Calculations with PBE in SIESTA 5.4.2 are used to find the biaxial strain in the (001) plane that gives TiO2 (P2_1/c) a band gap of 2.25 eV, with a tolerance of 0.01 eV. Runs are available at -1.6, -0.8, 0, +0.8 and +1.6 % and at no intermediate or further settings.

Starting at 0 %, the calculated value is 2.27 eV. The result is too high. A second run at −0.8 % is needed to see the direction of the change and gives 2.25 eV. This is within the tolerance, so the search ends after two runs.